Starting from 10 crystals that contain arsenic, candidates were calculated one by one with PBEsol in the unnamed code to find one with a bulk modulus of 64 GPa, within 5 GPa.

For each candidate, the mean nearest-neighbour distance from earlier calculations is given here.

```
candidate           mean nearest-neighbour distance (Å)
Mg2Sb3AsO12 (Cmm2)                                1.942
AlB2SbAs2 (P3m1)                                  2.200
GaIn3AsP3 (Pm)                                    2.468
LiAsSe2 (C2/m)                                    2.489
SbAs3 (Pm)                                        2.576
HfTiAsC (P3m1)                                    2.314
GaInAs2 (Pmm2)                                    2.508
In3SbAsP (Imm2)                                   2.639
Ga7Sb6As (R3m)                                    2.601
Al6SbAs4P (P3m1)                                  2.456
```

Candidates were chosen using a trend seen in earlier results for crystals that contain arsenic, where a larger mean nearest-neighbour distance mostly came with a lower bulk modulus. The first candidate was Mg2Sb3AsO12, with a bulk modulus of 177 GPa. The result was above the target, and the next candidate was chosen with a larger mean nearest-neighbour distance. This was GaIn3AsP3 (2.468 Å), which gave 67 GPa. With this, the crystal matching 64 GPa had been found, after two runs.